Sought: the share of S replaced by Se at which the formation energy of LiGaS2 (I-42d) reaches −0.9643 eV/atom, within 0.0100 eV/atom. This is answered by calculations with SevenNet-l3i5+D3(BJ) in SevenNet 0.13.0. Runs are restricted to the settings 0, 25, 50, 75 and 100 %.

The first run is made at 100 %. Result: −0.9089 eV/atom.

An extreme setting was used first and produced a result above the target. Only one side of the range is left to search. 75 % gave −0.9633 eV/atom. With this, the target of −0.9643 eV/atom is matched within the tolerance. The search ends here.